At which pressure does the lattice parameter c of NaYF4 (R-3m) come to 18.06 Å, within 0.08 Å? We run LDA calculations in VASP to find out. We restrict the search to 0, 2.5, 5 and 7.5 GPa, since the setup allows runs at these settings only.

Our first run uses 7.5 GPa and returns 17.19 Å. The last run leaves the value too low. It is known that pressure usually shortens the lattice parameters. Accordingly, the next run takes 2.5 GPa, giving 17.80 Å. A linear estimate from the last two runs puts the target near 0.4 GPa. We run the nearest available setting, 0 GPa, and get 18.22 Å. No setting meets the tolerance. The neighbouring settings 0 GPa and 2.5 GPa bracket 18.06 Å, and 0 GPa comes closest with 18.22 Å. Interpolating linearly between them puts the target at about 1.0 GPa.

The table below lists all runs described above, in the order in which we made them.

| pressure (GPa) | c (Å) |
|---|---|
| 7.5 | 17.19 |
| 2.5 | 17.80 |
| 0 | 18.22 |